# Search among crystals of three elements for a target density

Among 12 crystals of three elements, one with a density of 5.697 g/cm³, within 0.200 g/cm³, was sought. Candidates were calculated one after another with PBE in VASP.

The candidates and their known mean atomic masses are listed below.

```
candidate          mean atomic mass (u)
AlHF2 (P-3m1)                        16
Ga3PN2 (P6/mmm)                      45
Cs4ErTe (P6/mmm)                    138
CaZrN (P4/mmm)                       48
SrAlO4 (P2/c)                        30
GaIn3P2 (P6/mmm)                     79
Ga2SbP3 (P4/mmm)                     59
Ga4P3N (Pmm2)                        48
K2HfSe3 (P-3m1)                      82
WSiGe4 (P-3m1)                       84
CsAg3O2 (P6/mmm)                     81
Pb3Te2Se (I4/mmm)                   159
```

Earlier results for crystals of three elements showed that those with a higher mean atomic mass mostly had a higher density. This trend guided the choice of candidates.

1. First, WSiGe4 was calculated. Its density came out as 7.821 g/cm³.
2. Above target, so the search moved to a lower mean atomic mass: Ga3PN2 (45 u) gave 5.683 g/cm³.

The match was found here, after two runs.